Which strain along the line at right angles to a shortest lattice vector under uniaxial stress brings the minimum direct gap of WMoS4 (single layer) to 1.74 eV, give or take 0.01 eV? The answer comes from PBEsol calculations in VASP. No values are stored for settings other than 0, +1, +2 and +3 %.

A first calculation at 0 % yields 1.82 eV. A first run at the edge of the range gave a value that was too high. Because settings remain on one side only, +2 % is tried next. It gives 1.74 eV. Since this lies within the tolerance of the target, no further runs are needed.